**Setting the band gap of BiSbTe2S (single layer) by variation of biaxial strain in its plane**

For BiSbTe2S (single layer), the biaxial strain in its plane was sought at which the band gap equalled 0.646 eV to within 0.030 eV. The band gap was calculated with PBE using Quantum ESPRESSO 7.5. Structural relaxation had been carried out separately, with PBEsol, prior to these calculations. The calculations were restricted to 0, +1.5, +3 and +4.5 %, and no other settings were available.

Starting at 0 %, the calculation gave a value of 0.831 eV. Because the opening run sat at an extreme of the range and its result exceeded the target, the search continued from the one side left open. Setting +1.5 % was tried next and yielded 0.723 eV. A linear estimate put the target at approximately +2.6 %. The closest setting that could be used was +3 %, where the result was 0.567 eV. The target of 0.646 eV lay between the results for the neighbouring settings +1.5 % and +3 %, but neither came within the tolerance. The closer of the two was +1.5 %, with 0.723 eV. A straight-line interpolation between the two results placed the target at about +2.2 %.